Calculations with EAM in LAMMPS are used to find the strain along [001] under uniaxial stress that gives CoPd (Cmmm) a transverse strain of -0.781 %, with a tolerance of 0.090 %. Runs are available at -2, -1, +1 and +2 % and at no intermediate or further settings.

The first run, at -1 %, gives 0.434 %. Because a crystal that is stretched in one direction usually shrinks across it, a value that is too high indicates which side to search. The next setting was +2 %, and the result was -0.822 %. Since this is close enough to -0.781 %, the search is complete. The interpolated setting that gives exactly -0.781 % is about +1.90 %.